## Ga3InSbAs3 (Cm): lattice parameter a controlled by share of As replaced by C

Which share of As replaced by C gives Ga3InSbAs3 (Cm) a lattice parameter a of 13.617 Å, to within 0.010 Å? PBEsol runs in the unnamed code settle this. Only the settings 0, 5.56, 8.33 and 16.67 % are available for runs.

A first run at 0 % yields 13.784 Å.

With the first run at the edge of the range already too high, the remaining candidates all lie on one side. The next is 5.56 %, with 13.648 Å.

Right direction, too short a step. Going further, to 8.33 %, gives 13.620 Å.

This lies within the tolerance of the target, so no further run is needed. Total: three runs.